At which share of Rh replaced by Ni does the density of states near the Fermi level of Rh3Te4 (C2/m) come to 0.527 states/eV per atom, within 0.004 states/eV per atom? This was determined from LAK calculations performed in VASP. Structural relaxation had been performed separately, using PBEsol, before the properties were calculated. Runs are available at 0, 33.3, 66.7 and 100 % and at no other settings.

The first run was performed at 100 % and gave 0.557 states/eV per atom. An extreme setting was used for the first run, and its value exceeded the target. The remaining candidates therefore all lay to one side of it. Moving to 66.7 % gave 0.538 states/eV per atom.

A linear estimate based on the last two runs places the target near 47 %. We therefore calculated at 33.3 %, the closest available setting, and obtained 0.529 states/eV per atom. The result is within the tolerance, and no further runs were needed. In total the search took three runs.